At which biaxial strain in its plane does the minimum direct gap of Hf3TiS8 (single layer) come to 1.637 eV, to within 0.020 eV? This question is addressed through HSE06+D3(BJ) calculations carried out in the unnamed plane-wave code. The geometries were not relaxed in the present calculations. They had been relaxed earlier with PBEsol. Runs are possible at -2, -1, 0, +1 and +2 % and at no other settings.

The initial run was made at 0 % and produced 1.447 eV. To determine the direction of change, given that the value is too low, a second run was made at -2 %. It produced 1.204 eV. On a straight-line estimate through the last two results, the target lies at about +1.6 %. The next run was therefore made at +2 %, the nearest possible setting, and gave 1.639 eV. The target of 1.637 eV is thus reached at +2 %, where the value is 1.639 eV.